The aim is to find, among 11 arsenic-doped crystals, a crystal whose change in volume per atom is 2.8 % within 0.1 %. We use PET-OMat-S+D3(BJ) in UPET 0.3.1 and calculate one candidate at a time. Earlier calculations give the distance to the site's neighbours for every candidate, as listed here.

```
candidate    crystal structure                      defect  mean distance to neighbours (Å)
MgTe                       R3m  As-doped, cell of 42 atoms                            2.518
WMo3Se5S3                 P3m1  As-doped, cell of 36 atoms                            2.563
WMo2Se3S3                   Cm  As-doped, cell of 27 atoms                            2.568
WSeS                      C2/m  As-doped, cell of 24 atoms                            2.563
ZnAg2SiO4                   Pc  As-doped, cell of 32 atoms                            2.348
GaIn3TeSe3                P3m1  As-doped, cell of 32 atoms                            2.504
CdTe                    P3_121  As-doped, cell of 24 atoms                            2.602
CdSe               zinc blende  As-doped, cell of 32 atoms                            2.565
ZrHfSe2S2                P-3m1  As-doped, cell of 24 atoms                            2.694
Ga2In2Se3S                P3m1  As-doped, cell of 32 atoms                            2.478
Bi3Sb3Te8Se                 Cm  As-doped, cell of 30 atoms                            2.983
```

For arsenic-doped crystals, earlier results suggest that as the distance to the site's neighbours rises, the change in volume per atom tends to fall. That helps in choosing which candidate to try.

Our first choice is As-doped MgTe, with a result of −0.8 %. Too low, so we pick a smaller distance to the site's neighbours. For As-doped ZnAg2SiO4, with 2.348 Å, we get 2.9 %. The search ends here, since this crystal is the one sought.